In this example, the question is at which biaxial strain in the (001) plane the effective hole mass of Ba2CaAs2 (Cmc2_1) reaches 0.45 mₑ, within 0.01 mₑ. To answer it, we run calculations with PBEsol in VASP 6.6.1. Keep in mind that runs can only be done at the following settings: 0, +1.2, +2.4 and +3.6 %.

As a first run, we take +2.4 %. This gives 0.49 mₑ. Since the result is too high and a single run cannot show the direction, we try 0 % next, which gives 0.42 mₑ.

Using a straight line through the two latest results, the estimate is about +1.0 %. The closest setting we can use is +1.2 %, and it yields 0.45 mₑ. This result is close enough to the target of 0.45 mₑ, and the search stops here after three runs.